# Finding the strain along [010] under uniaxial stress at which La2Ti2O7 (Cmc2_1) reaches a target minimum direct gap

We determine at what strain along [010] under uniaxial stress the minimum direct gap of La2Ti2O7 (Cmc2_1) comes to 2.92 eV within a tolerance of 0.01 eV. The calculations are carried out with PBEsol in Quantum ESPRESSO. Only the settings -3.6, -2.4, -1.2 and 0 % are admissible in the runs, which means that the search proceeds over these values alone.

We begin at 0 %, where the calculation yields 2.94 eV. The extreme setting used in the first run produced a value that was too high, which leaves only one side of the range open. The run with −1.2 % follows and gives 2.92 eV. Since this falls inside the tolerance, the search ends, after two runs in total.